Of 10 films that contain strontium, which reaches an electron affinity of 1.128 eV, within 0.100 eV? Calculations with PBEsol in VASP answer this, one candidate at a time. The crystal structures had been relaxed with PBE before these calculations.

Earlier calculations provide the band gap listed below for each candidate.

| candidate | crystal structure | film | band gap (eV) |
|---|---|---|---|
| Sr2HfTiO6(100) | I4/m | 11.3 Å | 2.935 |
| SrCaH4(100) | Pmn2_1 | 9.3 Å | 3.049 |
| SrHfO3(100) | I4/mcm | 11.6 Å | 3.784 |
| Sr2RuMoO6(100) | I4/m | 11.2 Å | 0.151 |
| NaSrP(10-10) | P-62m | 6.7 Å | 0.371 |
| SrTiO3(100) | I4/mcm | 11.1 Å | 2.460 |
| BaSr2PbO4(11-20) | – | 8 Å, Pb at the surface | 2.625 |
| Sr2MgB2O6(100) | C2/m | 8.0 Å | 3.310 |
| SrH2(111) | fluorite | 13.5 Å | 1.144 |
| BaSrO2(11-20) | – | 8 Å, Ba at the surface | 1.815 |

Earlier results for films that contain strontium show that a larger band gap mostly goes with a smaller electron affinity. This guides the choice of candidates.

1. Starting with BaSr2PbO4(11-20) gives an electron affinity of 1.400 eV.
2. This is too high, so the next candidate has a larger band gap: Sr2HfTiO6(100), with 2.935 eV. It gives 3.207 eV.
3. The result for Sr2HfTiO6(100) moved away from the target, against the rule of thumb, so band gap is not all that counts. A candidate with a larger band gap should bring the value down. The next one is Sr2MgB2O6(100), whose band gap is 3.310 eV, and it gives 1.123 eV.

With 1.123 eV, Sr2MgB2O6(100) meets the target.